### The volume per atom of MgZn2O3 (Cm) as a function of biaxial strain in the (001) plane

We seek the biaxial strain in the (001) plane that brings the volume per atom of MgZn2O3 (Cm) to 12.21 Å³. The tolerance is 0.03 Å³. Calculations use PBE in VASP. Calculations are available only at -2, -1, 0, +1 and +2 %.

The search begins at 0 %, with a result of 12.32 Å³. The value so far is too high. Since stretching a crystal usually gives it more volume, the next run uses -2 %. It gives 12.06 Å³.

The last two runs suggest, by a straight line, about -0.8 %. The closest setting we can use is -1 %. It yields 12.19 Å³. The target is reached within the tolerance. In total, three runs were made.